**Mean nearest-neighbour distance of SbBr3 (R-3) as a function of number of layers**

Calculations with r2SCAN+D3(BJ), performed in VASP 6.6.1, are used to determine the number of layers at which SbBr3 (R-3) attains a mean nearest-neighbour distance of 2.6049 Å, within 0.0010 Å. The setting can take only the values 1, 2, 3 and 4 layers, and no others are available for calculation.

A first calculation at 1 layer gives a value of 2.5924 Å. The value from the first run was too low, and that run already used an extreme setting. So the search can only go one way. 3 layers comes next and gives 2.6108 Å. The target lies between the results at 1 layer and 3 layers, so the next run is made at 2 layers, between them. It gives 2.6046 Å. This result lies within the tolerance, and the search ended.